Which of the crystals that contain sulfur has the wanted effective hole mass

The task is to find, among 12 crystals that contain sulfur, one with an effective hole mass of 0.619 mₑ within 0.010 mₑ. Each candidate is calculated in turn with PBEsol+D3 in GPAW. Given data: the minimum direct gap of every candidate, taken from earlier calculations.

| candidate | minimum direct gap (eV) |
|---|---|
| ZnS (wurtzite) | 2.3 |
| Ga2CdS4 (spinel) | 1.7 |
| ZnAl2S4 (spinel) | 2.4 |
| SnS2 (CdI2 type) | 1.7 |
| In4Se3S (P3m1) | 0.5 |
| LiGaS2 (R3m) | 1.6 |
| CdS (P6_3mc) | 1.1 |
| Ga2SeS (P6_3mc) | 1.1 |
| Al4Se3S (P3m1) | 2.1 |
| Al2CdS4 (spinel) | 2.5 |
| ZnS (P6_3mc) | 2.2 |
| GaInS2 (P-3m1) | 1.0 |

Guide for the choice: in earlier results for crystals that contain sulfur, the effective hole mass is mostly larger where the minimum direct gap is larger.

Starting with Al4Se3S, the result is 0.422 mₑ. Since the value is too low, the search moves to a larger minimum direct gap. The choice is Al2CdS4 (2.5 eV), which gives 0.624 mₑ. Since this result meets the target within the tolerance, this crystal is the answer.